Take 12 crystals that contain zinc. We look for an elastic constant C11 of 191.5 GPa, with a tolerance of 7.0 GPa. We calculate one crystal after another with SevenNet-l3i5 in SevenNet.

First, the known values. Earlier calculations give each candidate's formation energy, as listed here.

```
candidate   structure  formation energy (eV/atom)
Zn2AuPtGe2       R-3m                       −0.27
MnZnTe2          P312                       −0.12
HfZn2SiO6          R3                       −2.31
MgZn2SeS2        P3m1                       −0.97
Hf3Zn2Au        P-3m1                       −0.28
V2ZnAl         P4/mmm                       −0.12
ZnPbSe2          R-3m                       −0.46
ZnRePb2O6       Fm-3m                       −1.30
ZrZnP           P-62m                       −0.65
ZnO            P6_3mc                       −1.44
Y6ZnAg          P-6m2                       −0.05
ZnCd2Se2S       I-4m2                       −0.66
```

Here is a rule of thumb for crystals that contain zinc. When the formation energy is higher, the elastic constant C11 is mostly lower. Earlier results support this, and we use it to choose.

1. The search begins with Hf3Zn2Au. Its elastic constant C11 is 180.4 GPa.
2. The value is below the target. Next comes a crystal with a lower formation energy: ZnPbSe2, at −0.46 eV/atom. Its result is 65.2 GPa.
3. The result for ZnPbSe2 moved away from the target. That goes against the rule of thumb. So the formation energy is not all that matters. We fell short. So we pick ZnO, which has a lower formation energy of −1.44 eV/atom. The result is 190.9 GPa.

This meets 191.5 GPa within the tolerance. So the search has found its crystal.